The aim here is to find the biaxial strain in the (0001) plane at which AlAgTe2 (P-3m1) has a maximum zone-centre phonon frequency without LO shift of 269.08 cm⁻¹ to within 1.00 cm⁻¹. We address this with PBEsol in SIESTA 5.4.2. Runs are available at -1.5, 0, +1.5 and +3 % and at no other settings.

At 0 %, the starting point, the result is 276.46 cm⁻¹. Since the result is too high and one run alone does not show the direction, a second run followed at +1.5 %. It yields 270.87 cm⁻¹. The last step went the right way but not far enough, so we continued to +3 %. This gives 266.02 cm⁻¹. None of the settings gives a result within the tolerance. The target, 269.08 cm⁻¹, falls between the results for +1.5 % and +3 %, which sit next to each other in the list. Of these, +1.5 % comes closer, with 270.87 cm⁻¹, while a straight-line estimate between the two gives about +2.1 %.